Suppose we need CdSiN2 (R3m) with a volume per atom of 11.91 Å³, within 0.02 Å³. Which biaxial strain in the (0001) plane achieves this? Calculations with PET-MAD-S 1.6 in UPET 0.3.1 will tell. Calculations are available only at the following settings: -1, -0.5, 0, +0.5 and +1 %.

A first calculation at 0 % returns 12.13 Å³. Physics tells us that stretching a crystal usually gives it more volume. With the current value too high, the search moves to -0.5 %, which gives 12.02 Å³.

Drawing a straight line through the last two points gives an estimate of about -1.00 %. We run the nearest setting, -1 %, and get 11.92 Å³. We have reached the target of 11.91 Å³ within the tolerance, so we stop.